Finding the biaxial strain in the (001) plane that sets the mean nearest-neighbour distance of AlGa2P3 (I-4m2)

Which biaxial strain in the (001) plane gives AlGa2P3 (I-4m2) a mean nearest-neighbour distance of 2.3921 Å, within 0.0010 Å? Runs with PBE in GPAW are used to find it. Runs are available only at -1.5, -0.75, 0, +0.75 and +1.5 %.

The search starts at -1.5 %. The result is 2.3794 Å.

So far the result is too low. Because stretching a crystal usually moves its atoms apart, the search moved to 0 %. That run gave 2.3919 Å.

This is within the tolerance of the target, so the search stops.